**Finding the pressure at which PbTe (rock salt) reaches a wanted lattice parameter a**

Using UPET 0.3.1 with PET-OMAD-S, we search for the pressure at which the lattice parameter a of PbTe (rock salt) equals 6.375 Å, allowing 0.004 Å. Runs can be performed at 0, 0.5, 1, 1.5 and 2 GPa, but not at any intermediate setting.

At 0 GPa, the first result is 6.440 Å.

The result so far is too high. Since pressure usually shortens the lattice parameters, we move to 1 GPa, which gives 6.394 Å.

By a linear estimate the target lies near 1.41 GPa. The nearest setting we can use is 1.5 GPa, which gives 6.374 Å.

This matches the target of 6.375 Å within the tolerance, so the search ends.